**Search over biaxial strain in the (001) plane for a specified in-plane stress of Al2Ru (I4/mmm)**

Using PBEsol in GPAW 26.7.0, runs on Al2Ru (I4/mmm) are made at several values of biaxial strain in the (001) plane until the in-plane stress comes to -3.48 GPa, within 0.30 GPa. Calculations could be carried out only at the following settings: -1, -0.5, +0.5 and +1 %.

At +0.5 %, the result was 1.63 GPa.

The present result is too high, and because more stretching needs more tensile stress, the appropriate side of the range is clear. The next run, at -1 %, returned -3.41 GPa.

The result agrees with the target of -3.48 GPa within the tolerance, so no further runs are needed. The search took two runs.